**Finding a crystal with a given minimum direct gap among crystals of space group C2/m**

Which of 15 crystals of space group C2/m has a minimum direct gap of 3.119 eV, to within 0.090 eV? Calculations with GLLB-SC in GPAW 26.7.0, one candidate at a time, answer this. Before these calculations, all structures had been relaxed using PBE+D3(BJ). The following table lists the candidates together with their mean atomic mass, known beforehand.

```
candidate,mean atomic mass (u)
MgCdS10,38
WMoSe4,99
HfSeS,97
AlAuCl4,61
ZrHfSe2S2,82
CdHgI4,137
HfSnSe4,102
MgZnS10,34
ZnPTe3,96
Zr2HfS6,61
InCuBr4,83
ScAuCl4,64
InS,73
Zr2HfSe6,93
MgZnCl4,39
```

Earlier results for crystals of space group C2/m show that those with a higher mean atomic mass mostly have a smaller minimum direct gap, which guides the choice. A first calculation, for HfSnSe4, yields a minimum direct gap of 1.339 eV. Since the value is too low, a crystal with a lower mean atomic mass comes next. That is InS, at 73 u, and it yields 2.222 eV. The linear estimate from the last two results is a mean atomic mass of about 44 u. The closest remaining candidate is MgZnCl4, at 39 u, which gives 7.098 eV. The last two results, taken on a straight line, reach the target at a mean atomic mass of approximately 67 u. The candidate closest to this value is ScAuCl4 (64 u), for which the result is 3.178 eV. That makes this the crystal we were after, and the search is complete.